**On finding a specified maximum zone-centre phonon frequency without LO shift among crystals that contain sulfur**

The target is a maximum zone-centre phonon frequency without LO shift of 366.32 cm⁻¹, with a tolerance of 10.00 cm⁻¹, and the candidates are 12 crystals that contain sulfur. Their maximum zone-centre phonon frequency without LO shift is calculated individually with PET-MAD-S 1.6 in UPET.

For each candidate, the table below gives the mean nearest-neighbour distance obtained in previous calculations.

```
candidate     structure  mean nearest-neighbour distance (Å)
Sn6Te2SeS3         C2/m                                 2.88
Ta2NbWS8           P2/m                                 2.42
Zn5TeSe2S2          R3m                                 2.40
Na6CS             P-6m2                                 2.64
Zn2Pb2TeSe2S       P3m1                                 2.61
Li2Bi2Se3S         Imm2                                 2.81
TaInS2         P6_3/mmc                                 2.56
Cd4Te2SeS            Pm                                 2.65
K3SI                 R3                                 3.16
BeCd2SeS2          Imm2                                 2.28
AlAuS3               Cc                                 2.35
K4GeCS6           P-62m                                 2.34
```

The selection relies on a trend found earlier for crystals that contain sulfur: a larger mean nearest-neighbour distance mostly accompanies a lower maximum zone-centre phonon frequency without LO shift.

The search begins with Ta2NbWS8. Its maximum zone-centre phonon frequency without LO shift is 449.48 cm⁻¹. Too high a result calls for a larger mean nearest-neighbour distance. The candidate TaInS2, at 2.56 Å, gives 371.77 cm⁻¹. This crystal is therefore the one sought, and the search ends.